Which of 9 crystals of space group P-3m1 has a mean nearest-neighbour distance of 2.2138 Å, within 0.0300 Å? The mean nearest-neighbour distance is calculated with PET-OMat-S in UPET, one candidate at a time.

The candidates and their known mean atomic mass are as follows:

| candidate | mean atomic mass (u) |
|---|---|
| SiC2 | 17.37 |
| CoIr2Si6 | 67.99 |
| WMoC2 | 75.95 |
| AlNi | 42.84 |
| AlWN2 | 59.71 |
| YbMn2Sb2 | 105.29 |
| Al3CoRu2 | 57.00 |
| Ag2Au3Pd4Sn3 | 132.37 |
| Mg4CdSnO6 | 35.36 |

For crystals of space group P-3m1, earlier results link a higher mean atomic mass to a larger mean nearest-neighbour distance in most cases, which guides the choice of candidate. The first candidate is Ag2Au3Pd4Sn3, with a mean nearest-neighbour distance of 2.7977 Å. The value is too high, so WMoC2 is tried next for its lower mean atomic mass of 75.95 u. It gives 2.2125 Å. Being close enough to 2.2138 Å, this crystal ends the search.